**Finding the biaxial strain in the (001) plane at which IrO2 (rutile) reaches a chosen strain normal to the plane**

Here I looked for the biaxial strain in the (001) plane that gives IrO2 (rutile) a strain normal to the plane of −0.5 %, allowing a deviation of 0.1 %. All runs used vdW-DF-C09 in SIESTA 5.4.2. One thing to be aware of is that the setting cannot be varied freely. Runs are possible at -1.5, -0.75, +0.75 and +1.5 % and at no other values.

Starting at +1.5 %, the value is −1.0 %.

The current result is too low, and a crystal that is stretched in a plane usually gets thinner across it. Putting those two together, the next setting to try was +0.75 %. It gave −0.5 %.

This result is within the tolerance, which ends the search.